Sought: a crystal among 8 crystals with the wurtzite structure whose longitudinal speed of sound is 3.80 km/s, within 0.09 km/s. The longitudinal speed of sound is obtained with SevenNet-l3i5+D3(BJ) in SevenNet, for one candidate at a time.

The following table gives the known mean atomic mass of each candidate.

| candidate | mean atomic mass (u) |
|---|---|
| SiC | 20.0 |
| GaAs | 72.3 |
| ZnO | 40.7 |
| CdSe | 95.7 |
| AlAs | 51.0 |
| InAs | 94.9 |
| CdTe | 120.0 |
| CdS | 72.2 |

Among crystals with the wurtzite structure, a higher mean atomic mass has mostly been found together with a lower longitudinal speed of sound in earlier results, and the selection was guided accordingly.

The calculation for the first candidate, AlAs, yields 5.51 km/s.

A crystal with a higher mean atomic mass is required, as the last value is too high. CdS, whose mean atomic mass is 72.2 u, yields 3.98 km/s.

A straight line through the last two results puts the target at a mean atomic mass of about 74.7 u. Of the remaining candidates, GaAs comes closest (72.3 u), and it gives 4.36 km/s.

Contrary to the rule of thumb, GaAs lies further from the target. The mean atomic mass alone therefore does not decide the result, and the search goes on. With the result too high, InAs is taken next, as its mean atomic mass of 94.9 u is higher. It gives 3.85 km/s.

The target 3.80 km/s is thereby met, so this crystal was taken as the one looked for.